### Share of Ti replaced by Al needed for a chosen density in Ti (hcp)

Question: at which share of Ti replaced by Al does the density of Ti (hcp) reach 4.344 g/cm³, within 0.080 g/cm³? We answer this with MACE-MPA-0 calculations in MACE. Runs are only possible at 0, 16.7, 50, 83.3 and 100 %.

Starting point: 83.3 %. This gives 3.114 g/cm³. Too low so far. We do not yet know which way to move, so we test 100 %. This gives 2.722 g/cm³. A straight line through the last two points hits the target near 31 %. Running at 16.7 %, the closest setting, gives 4.391 g/cm³. The result falls within the tolerance. The search is done, with three runs in total.